Question: at which pressure does the density of Te (C2/m) reach 7.41 g/cm³, within 0.03 g/cm³? Answered with PBEsol calculations in GPAW. Runs are limited to 0, 0.5, 1 and 2 GPa.

At 0 GPa the calculation gives 6.84 g/cm³. The value so far is too low. Since pressure raises the density, the next setting is 0.5 GPa, which gives 6.91 g/cm³. Right direction, not far enough. Next at 2 GPa: 7.41 g/cm³. That lies close enough to the target of 7.41 g/cm³, and the search stops here after three runs.